Our aim is to tune the strain along the line at right angles to a shortest lattice vector under uniaxial stress until the electron affinity of WMoS4 (single layer) equals 3.961 eV within 0.006 eV, with every step computed using PBE in GPAW 26.7.0. It should be kept in mind that the geometries come from a prior relaxation with PBEsol. In answering it, we can draw only on calculations at -0.75, 0, +0.75 and +1.5 %, the settings at which runs are possible.

We begin at 0 %, where the calculation yields 3.997 eV. Because the value exceeds the target and one point alone does not reveal the trend, we add a run at −0.75 %, which yields 3.962 eV. The result is close enough to the target value of 3.961 eV to fall within the tolerance, and the search is complete after two runs.